Which number of layers gives PtO2 (CdI2 type) an ionisation energy of 8.032 eV? We accept results within 0.002 eV. The calculations use GPAW 26.7.0 with HSE06@PBE. The structures used here come from an earlier relaxation with r2SCAN+D3(BJ). Only a fixed set of settings can be used. These are 1, 2, 3 and 4 layers.

At 2 layers, the first run gives 8.047 eV. Too high. With only one point, the direction is unclear. A run at 4 layers gives 8.026 eV. The target lies between the results at 2 layers and 4 layers. So we try 3 layers, which lies between them. It gives 8.031 eV. The result lies within the tolerance of the target value. We stop.